# Finding the biaxial strain in the (001) plane at which GeO2 (Pbcn) reaches a target minimum direct gap

Calculations with PBEsol in the unnamed code are used to determine the biaxial strain in the (001) plane at which the minimum direct gap of GeO2 (Pbcn) equals 1.996 eV, within a tolerance of 0.020 eV. Each run must use one of the following settings: -1.5, -0.75, 0, +0.75 and +1.5 %.

A first calculation is made at 0 %. The result is 1.898 eV. This lies below the target. A second run at −1.5 % is needed to establish the direction, and it gives 2.090 eV. The last two runs suggest, by a linear estimate, a setting of about −0.77 %. The closest one available is −0.75 %, and it yields 1.993 eV. Since this is within the tolerance, the search is complete.